### Matching a required cohesive energy within a set of crystals that contain sulfur

For 11 crystals that contain sulfur, the cohesive energy is calculated with AFQMC in the unnamed code with VASP 6.6.1, candidate by candidate, until one reaches 4.266 eV/atom within 0.030 eV/atom. A prior relaxation with r2SCAN+D3(BJ) provided the crystal structures for these calculations. Each candidate's mean atomic mass is available in advance and appears in the table below.

```
candidate,mean atomic mass (u)
SO2 (Aea2),21.35
SnSeS (P2/m),76.58
SiS2 (CdI2 type),30.74
InS (R3m),73.44
Si2TeS3 (Cm),46.66
GeS2 (P4_2/nmc),45.58
SiS2 (P4_2/nmc),30.74
CS2 (rutile),25.38
SiS2 (Ibam),30.74
SiTeS (Ima2),62.58
SiSeS (P2/m),46.37
```

The choice of candidate follows a trend from earlier results for crystals that contain sulfur: where the mean atomic mass is higher, the cohesive energy is mostly lower.

1. Calculation of SiSeS comes first and gives 3.982 eV/atom.
2. Since the value is below the target, a crystal with a lower mean atomic mass is chosen next. This is SiS2 (CdI2 type), at 30.74 u, and it gives 4.262 eV/atom.

That is within the tolerance, which ends the search with this crystal.